We search 8 crystals of four elements for an elastic constant C12 of 43.9 GPa, within 6.0 GPa, calculating one candidate after another with PBEsol in the unnamed plane-wave code.

The table shows the volume per atom of every candidate, taken from earlier calculations.

```
candidate          volume per atom (Å³)
LiScNCl (R3m)                      13.8
LiZnAuSn (F-43m)                   17.2
HfNbV2N4 (P3m1)                     9.7
NbAlAgRu (I-4m2)                   15.5
AlGa5As2P4 (P3m1)                  21.2
GaAgSiSe4 (I-4)                    24.6
Zn6Te3Se2S (P3m1)                  24.6
BaAuSi2Ge (I4mm)                   20.8
```

Among crystals of four elements, a larger volume per atom has mostly gone with a lower elastic constant C12 in earlier results. That guides which candidate we try. The first candidate is BaAuSi2Ge, and its elastic constant C12 comes out as 71.0 GPa. Too high. We move to a larger volume per atom and take GaAgSiSe4, with 24.6 Å³, which gives 19.1 GPa. Drawing a line through the last two points, the target sits near a volume per atom of 22.8 Å³. AlGa5As2P4 comes closest with 21.2 Å³ and gives 42.9 GPa. This is the crystal we were after, found after three runs.